The task: find the share of Ta replaced by Nb that gives Ta2O5 (Pmmn) a formation energy of -2.9533 eV/atom, within 0.0100 eV/atom. We use MACE-MPA-0 in MACE. The available runs use 25, 50, 75 and 100 %, and nothing lies in between.

A first run at 100 % returns -2.7369 eV/atom. The search starts at the end of the available range, but the value there is too high. As a result, every remaining candidate lies on one side, and 75 % comes next. It yields -2.8092 eV/atom. A linear estimate from the last two runs puts the target near 25 %. We run the nearest available setting, 25 %, and obtain -2.9589 eV/atom. The search ends here, since the result matches -2.9533 eV/atom within the tolerance.